Screening of crystals of two elements by density

A density of 9.678 g/cm³, within 0.500 g/cm³, is the target of this search among 16 crystals of two elements. For each candidate, the density is obtained from a separate PBEsol calculation in VASP. For all candidates, the mean atomic mass is available in advance, as listed below.

| candidate | structure | mean atomic mass (u) |
|---|---|---|
| MgCd | Pmma | 68.36 |
| CoNi | P4/nmm | 58.81 |
| PtSb | NiAs type | 158.42 |
| MnAs | zinc blende | 64.93 |
| ZnAl3 | P6_3/mmc | 36.58 |
| CuIr | R-3m | 127.88 |
| WP2 | I4/mcm | 81.93 |
| AlRh3 | P6_3/mmc | 83.93 |
| Cu3Si | Fm-3m | 54.68 |
| Hf2N | Pnnm | 123.66 |
| Si3Sn | P2_1/m | 50.74 |
| CoPd5 | C2/m | 98.51 |
| In2Cu | C2/m | 97.73 |
| Mn2Cu3 | C2/m | 60.10 |
| Pd3Ir2 | Immm | 140.74 |
| WAs2 | I4/mcm | 111.23 |

In earlier results for crystals of two elements, the density is mostly higher when the mean atomic mass is higher. The selection of candidates is based on this. The calculation of MgCd is carried out first and gives 5.547 g/cm³. A higher mean atomic mass is sought in the next candidate because the last result lies below the target. This leads to WAs2, with 111.23 u, which gives 11.173 g/cm³. A linear estimate from the last two results places the target near a mean atomic mass of 99.84 u. The closest remaining candidate is CoPd5, at 98.51 u, which yields 11.676 g/cm³. Contrary to expectation, CoPd5 gives a value further from the target. This indicates that the mean atomic mass is not all that counts, and further candidates are considered. A lower mean atomic mass is sought in the next candidate because the last result lies above the target. This leads to WP2, with 81.93 u, which gives 9.506 g/cm³. With this result inside the tolerance, the crystal is identified as the one sought, after four runs.